To determine the biaxial strain in the (001) plane at which ScAlO3 (C2/m) attains a volume per atom of 10.202 Å³, within 0.020 Å³, a series of LDA calculations was carried out in VASP 6.6.1. Calculations are available only at -1.5, -0.75, 0, +0.75 and +1.5 %, so the search is confined to these settings.

A first run at 0 % produces 10.093 Å³. It is known that stretching a crystal usually gives it more volume. As the result so far was too low, the search continued with +1.5 %, yielding 10.286 Å³. A linear estimate based on the two most recent runs places the target near +0.85 %, so the next calculation is made at +0.75 %, the closest available setting. It yields 10.190 Å³. That result falls within the tolerance, which brought the search to an end.

The complete series of runs, in the order in which it was carried out, is given in the following table.

```
strain (%)  volume per atom (Å³)
0                         10.093
1.5                       10.286
0.75                      10.190
```